This section asks which of 14 films that contain sulfur reaches an ionisation energy of 4.9 eV, to within 0.1 eV. Candidates are calculated one by one with PBEsol in VASP.

The candidates are listed below together with their mean nearest-neighbour distance. Each value is taken from earlier calculations.

| candidate | crystal structure | film | mean nearest-neighbour distance (Å) |
|---|---|---|---|
| Mg2Zn2SeS3(11-20) | P3m1 | 5.9 Å | 2.3317 |
| CoSbS(001) | P2_13 | 11.5 Å | 2.2844 |
| MgZnHgS3(11-20) | P3m1 | 7.9 Å | 2.3560 |
| Cd5Te2S3(110) | – | 10 Å, Te at the surface | 2.5352 |
| Zn2CdSeS2(100) | Imm2 | 5.9 Å | 2.3470 |
| BiSbTe2S(010) | Cm | 4.2 Å | 2.6445 |
| Ge4SnTe4S(11-20) | R3m | 8.4 Å | 2.6934 |
| CaMgS2(11-20) | R-3m | 3.8 Å | 2.4593 |
| AlAgS2(110) | I-42d | 8.0 Å | 2.2781 |
| CuSbS2(100) | Pnma | 12.0 Å | 2.3311 |
| MgHg2S3(11-20) | P3m1 | 8.2 Å | 2.4419 |
| CsLuS2(11-20) | P6_3/mmc | 9.9 Å | 2.7730 |
| Cd2Pb3Te2S3(11-20) | R3m | 6.3 Å | 2.6890 |
| Na2S(001) | Pnma | 8.3 Å | 2.6825 |

Earlier results for films that contain sulfur show that those with a larger mean nearest-neighbour distance mostly have a lower ionisation energy. This guides the choice of candidates.

1. The first candidate, Ge4SnTe4S(11-20), gives 4.7 eV.
2. A result that is too low calls for a smaller mean nearest-neighbour distance. The candidate BiSbTe2S(010) has 2.6445 Å. It yields 4.9 eV.

The target was 4.9 eV, and this result lies within the tolerance. This crystal is therefore the one that was sought.